At which biaxial strain in the (010) plane does the density of states near the Fermi level of Si3GeC6 (Cm) come to 0.123 states/eV per atom, within 0.004 states/eV per atom? I tried to answer this with r2SCAN calculations in GPAW. Only the following settings could be computed: -2.4, -1.2, 0, +1.2 and +2.4 %.

At 0 %, the result is 0.082 states/eV per atom. The result is too low, and I do not yet know which way to turn. At +2.4 %, I get 0.143 states/eV per atom. A straight line through the last two runs reaches the target at about +1.6 %. The nearest setting available is +1.2 %, and it gives 0.121 states/eV per atom. That result lies within the tolerance, so three runs were all it took.